Screening crystals that contain tin for a chosen maximum zone-centre phonon frequency without LO shift

Runs with HSEsol in the unnamed plane-wave code are used to find a crystal with a maximum zone-centre phonon frequency without LO shift of 151.6 cm⁻¹, within 4.0 cm⁻¹. There are 8 crystals that contain tin to choose from, and they are calculated one at a time. The table shows the volume per atom for each candidate. These values were obtained in earlier calculations.

| candidate | volume per atom (Å³) |
|---|---|
| Ti3Sn (Cu3Au type) | 17.3 |
| InAuSn (half-Heusler) | 23.6 |
| Fe2CoSn (F-43m) | 13.4 |
| Fe2PtSn (F-43m) | 14.8 |
| NiPd2Sn (P4/mmm) | 14.4 |
| InCuSn (half-Heusler) | 20.9 |
| CdSnS2 (P4/mmm) | 21.5 |
| InNiSn (half-Heusler) | 18.8 |

The choice of candidates is guided by earlier results. For crystals that contain tin, those with a larger volume per atom mostly have a lower maximum zone-centre phonon frequency without LO shift. The first candidate is Fe2CoSn. Its maximum zone-centre phonon frequency without LO shift comes out as 241.7 cm⁻¹. The target is lower than this. A larger volume per atom is needed. InCuSn, with 20.9 Å³, yields 149.8 cm⁻¹. The target of 151.6 cm⁻¹ is reached within the tolerance. This crystal is the answer, found after two runs.